The aim is to find, among 10 crystals that contain nitrogen, a crystal whose transverse speed of sound is 4.0 km/s to within 0.1 km/s. Candidates are calculated one after another using MACE-MPA-0 in MACE 0.3.16. The candidates and their mean atomic mass, which is already known, are given below.

| candidate | mean atomic mass (u) |
|---|---|
| Al2Ga3As3N2 (R3m) | 52 |
| HfTi3NbN5 (Imm2) | 49 |
| Ti2Mo2CN (Pm) | 52 |
| Sc4AlIn3N8 (Pm) | 41 |
| TaCrN (P4/nmm) | 82 |
| Ti3CrW2N6 (P-6) | 54 |
| Sc2GaN3 (P-3m1) | 34 |
| ZrTi2TaN4 (P4mm) | 53 |
| Lu2PN (P4/mmm) | 99 |
| HgSiSbN (P3m1) | 91 |

Among crystals that contain nitrogen, a higher mean atomic mass has in earlier results mostly gone together with a lower transverse speed of sound. The search makes use of this tendency. The search starts with Sc2GaN3, and the result is 4.7 km/s. The last value being too high, HfTi3NbN5 follows, with a higher mean atomic mass of 49 u. It returns 4.0 km/s. With this result inside the tolerance, the crystal is identified and the search stops.